To find the share of Sn replaced by Pb that gives SnSe (single layer) a mean nearest-neighbour distance of 2.782 Å within 0.005 Å, I ran a series of PBEsol calculations with the unnamed plane-wave code. Only a fixed set of settings could be run, namely 0, 25, 50, 75 and 100 %.

The first run, at 75 %, gave 2.770 Å. The value was too low. Since one run alone does not indicate the direction, a second run followed at 100 %, giving 2.796 Å. The search ended without a match. The target of 2.782 Å falls between the results for the neighbouring settings 75 % and 100 %, but both lie outside the tolerance. I report 75 % as the closest, at 2.770 Å, and linear interpolation places the target near 87 %.